Among 11 films that contain aluminium, the question is which has an electron affinity of 3.300 eV, within 0.080 eV. To answer it, candidates are calculated in turn with PBE in GPAW.

The table below lists the band gap of each candidate, taken from earlier calculations.

| candidate | crystal structure | film | band gap (eV) |
|---|---|---|---|
| AlGa2As3(010) | Imm2 | 12.2 Å | 1.00 |
| Al2PN(11-20) | R3m | 3.5 Å | 2.62 |
| Al4SiO8(001) | C2/m | 22.3 Å | 2.61 |
| Sc2AlIn2N5(010) | Imm2 | 9.2 Å | 0.99 |
| AlBiO3(11-20) | R3c | 5.4 Å | 2.44 |
| Al3GaAs3P(010) | Cm | 6.0 Å | 0.38 |
| AlInAs2(11-20) | R3m | 6.3 Å | 0.48 |
| Ga3AlAs4(11-20) | P3m1 | 6.1 Å | 0.91 |
| AlInO3(001) | C2/m | 17.6 Å | 0.98 |
| Al2GaAs3(100) | I-4m2 | 4.1 Å | 1.79 |
| CsAlBr4(001) | Pnma | 15.4 Å | 4.14 |

Within films that contain aluminium, the electron affinity has mostly been smaller where the band gap is larger, according to earlier results. This rule, limited to films that contain aluminium, steers the choice of candidates. First calculated is AlGa2As3(010), and the result is 4.101 eV. That is too high, so the next candidate has a larger band gap: Al2GaAs3(100), with 1.79 eV. It gives 3.712 eV. The last two points, on a straight line, reach the target at a band gap near 2.63 eV. The nearest candidate still untried is Al2PN(11-20) (2.62 eV), which gives 3.248 eV. The search ends with this crystal, after three runs.